### A target lattice parameter a among crystals of the NiAs type

Among 10 crystals of the NiAs type, we look for a lattice parameter a of 3.2405 Å within 0.0500 Å, computing each candidate with PET-MAD-S 1.6 in UPET.

Each candidate comes with a known mean atomic mass, as listed here:

<table>
<tr><th>candidate</th><th>mean atomic mass (u)</th></tr>
<tr><td>LaBi</td><td>173.94</td></tr>
<tr><td>InN</td><td>64.41</td></tr>
<tr><td>VP</td><td>40.96</td></tr>
<tr><td>GeSn</td><td>95.67</td></tr>
<tr><td>ZnTe</td><td>96.49</td></tr>
<tr><td>GaSe</td><td>74.35</td></tr>
<tr><td>HgTe</td><td>164.09</td></tr>
<tr><td>PtPb</td><td>201.14</td></tr>
<tr><td>CrP</td><td>41.48</td></tr>
<tr><td>GaP</td><td>50.35</td></tr>
</table>

Among crystals of the NiAs type, a higher mean atomic mass mostly goes with a larger lattice parameter a, according to earlier results. We use this to pick the next candidate.

The first candidate is GeSn, and its lattice parameter a comes out as 4.0565 Å.

This is too high, so we take a crystal with a lower mean atomic mass next: VP, whose mean atomic mass is 40.96 u. It gives 3.1631 Å.

A straight line through the last two results puts the target at a mean atomic mass of about 45.70 u. Among the remaining candidates CrP comes nearest (41.48 u), and it gives 3.0522 Å.

The rule of thumb fails for CrP, so more than the mean atomic mass matters here. We go on with the search. To raise the result, we pick InN, whose mean atomic mass is higher at 64.41 u. The calculation gives 3.2535 Å.

The result lies within the tolerance. We take this crystal as the answer and end the search.